Determination of the biaxial strain in the (0001) plane required for a target in-plane stress in LuRu3B2 (P6/mmm)

The in-plane stress of LuRu3B2 (P6/mmm) was calculated with GPAW 26.7.0 at the PBEsol level for several values of the biaxial strain in the (0001) plane, until a value of -16.3 GPa was reached within 1.0 GPa. Only the settings -3, -1.5, +1.5 and +3 % could be sampled in the calculations.

The first calculation, performed at +1.5 %, yielded 6.7 GPa. The value obtained so far was too high. Since more stretching needs more tensile stress, the search moved to -1.5 %, which gave -7.5 GPa. Linear estimation from the last two runs gives approximately -3.4 %. The calculation was therefore performed at -3 %, the nearest setting available, and gave -15.8 GPa. Agreement within the tolerance was thereby reached after three runs, and the search was ended.